Finding the strain along [010] under uniaxial stress at which WMoC2 (Pmm2) attains a chosen volume per atom

I sought the strain along [010] under uniaxial stress at which the volume per atom of WMoC2 (Pmm2) reaches 10.519 Å³ within 0.009 Å³, using r2SCAN calculations in VASP 6.6.1. Calculations can be carried out only at the following settings: -1.6, -0.8, 0, +0.8 and +1.6 %.

My first run used 0 % and gave a value of 10.423 Å³.

The value obtained so far was too low. Since stretching a crystal usually gives it more volume, I chose +1.6 % as the next setting, which gave 10.516 Å³. This lies within the tolerance around the target of 10.519 Å³, so I ended the search after two runs.